## The pressure at which LaAgSb2 (P4/nmm) attains a prescribed volume per atom

At which pressure does the volume per atom of LaAgSb2 (P4/nmm) come to 22.7 Å³, within a tolerance of 0.1 Å³? Calculations with LDA, carried out in GPAW, are used to answer this. Runs were possible at 0, 2, 4 and 8 GPa only, and the discussion below is confined to these settings.

The search begins at 0 GPa, where the result is 24.8 Å³.

At 4 GPa, the calculation gives 23.6 Å³. This setting was selected because the preceding value was too high and because pressure lowers the volume per atom.

A linear estimate based on the last two runs places the target near 7.0 GPa. The closest setting that can be used is 8 GPa, and there the result is 22.7 Å³.

This lies within the tolerance, and the search therefore ends after three runs.